**Finding the biaxial strain in the (010) plane that gives Lu2CoRu5B4 (Cmmm) a chosen density**

This search looks for the biaxial strain in the (010) plane that gives Lu2CoRu5B4 (Cmmm) a density of 10.858 g/cm³, to within 0.020 g/cm³. Each run is a PET-OMAD-S calculation in UPET. Runs can be made at -1, 0, +1 and +2 % only.

A first calculation at 0 % yields 10.771 g/cm³. So far the value was too low. The search moved to -1 % because stretching a crystal usually lowers its density. This run gave 10.862 g/cm³. The result lies within the tolerance. No further runs were needed.